Picking a crystal from crystals of space group P4/mmm that contain bromine by its formation energy

Among 10 crystals of space group P4/mmm that contain bromine, I wanted one with a formation energy of -1.326 eV/atom, to within 0.040 eV/atom. The formation energy was calculated with MACE-MPA-0+D3(BJ) in MACE for one candidate at a time.

I had the mean atomic mass for every candidate beforehand. Here it is:

```
candidate   mean atomic mass (u)
CsPbBr2Cl                  107.1
K2CaH2Br2                   40.0
K2CdH2Br2                   50.3
Cs2BaPbBr6                 109.0
K2PtBr4                     84.7
CsRbPb2Br6                 111.2
CsBaBr2Cl                   93.1
K2SrH2Br2                   46.8
CsSnBr2Cl                   89.4
K2ZnH2Br2                   43.6
```

I chose the next candidate using a trend from earlier results for crystals of space group P4/mmm that contain bromine: where the mean atomic mass is higher, the formation energy is mostly lower. The search starts at K2ZnH2Br2, whose formation energy is -0.898 eV/atom. Too high. I moved to K2PtBr4, whose mean atomic mass is higher at 84.7 u, and got -1.352 eV/atom. This is the crystal I was looking for, so the search ends here.